Candidates are calculated one after another until one has a formation energy of -0.38 eV/atom, within 0.07 eV/atom. The pool holds 9 crystals that contain tantalum. The method is PBEsol in Quantum ESPRESSO.

The volume per atom of every candidate is known from earlier calculations. It is listed below.

| candidate | volume per atom (Å³) |
|---|---|
| TaCu (R-3m) | 14.97 |
| TaMnAlRh (F-43m) | 13.69 |
| Ta3B2C (Amm2) | 11.81 |
| TaPbSbO6 (F-43m) | 13.67 |
| TaNbMo2 (Cmm2) | 16.32 |
| Ba2TaBiO6 (Fm-3m) | 15.73 |
| ZrTaNbRu3 (P4mm) | 15.95 |
| TiTaGe2 (Pmmm) | 15.83 |
| Ti6TaWC8 (P2/m) | 10.07 |

For crystals that contain tantalum, the volume per atom and the formation energy tend to rise together. A larger volume per atom usually means a higher formation energy. The search uses this pattern.

First, Ba2TaBiO6 is calculated. It gives -2.59 eV/atom. The result falls short. Next comes ZrTaNbRu3, with a larger volume per atom of 15.95 Å³. The calculation gives -0.36 eV/atom. The crystal matches the target within the tolerance. No further candidates are needed.